Our task is to find, among 15 crystals of space group R-3 that contain oxygen, a crystal whose electronic permittivity equals 5.30 within 0.09. Calculations with r2SCAN in the unnamed code are carried out for one candidate at a time. The band gap of each candidate is known from earlier calculations and is listed in the following table.

```
candidate  band gap (eV)
La2CdSiO6          4.438
Ba2TaBiO6          2.912
ZnSiO3             4.720
TaNbH2O6           2.547
Na2MgC2O6          5.281
Sr2ScBiO6          2.714
SrTiO3             4.127
Al3GaO6            5.734
MgGeO3             4.859
ZnGeO3             3.195
TiZnO3             3.486
TeSeO6             1.565
TeSO6              1.964
MgSnB2O6           4.681
La2ZnSiO6          4.640
```

Among crystals of space group R-3 that contain oxygen, a larger band gap has mostly gone together with a lower electronic permittivity in earlier results. We use this tendency to choose among the candidates.

1. For ZnGeO3, the first candidate, the electronic permittivity is found to be 4.01.
2. As the result is too low, we proceed to TeSO6, whose band gap of 1.964 eV is smaller. The calculation gives 5.20.
3. From a linear estimate based on the last two results, the target should lie at a band gap of about 1.861 eV. The nearest candidate left is TeSeO6 (1.565 eV), which gives 5.36.

The result matches the target of 5.30 within the tolerance, so this is the crystal we were looking for.